## Target electron affinity for GaSe (single layer): search over biaxial strain in its plane

We search for the biaxial strain in its plane that brings the electron affinity of GaSe (single layer) to 4.07 eV, allowing 0.02 eV, using PBEsol in GPAW 26.7.0. Only the settings -0.8, 0, +0.8 and +1.6 % can be computed, and the search is restricted to them.

The first run, at -0.8 %, gives 3.63 eV. Run one was made at the edge of the available settings. Its value was too low, which leaves settings on one side only. Setting 0 % comes next and gives 3.78 eV. A straight line through the last two runs reaches the target at about +1.55 %. The nearest available setting is +1.6 %, which gives 4.07 eV. This is within the tolerance, so the search stops here.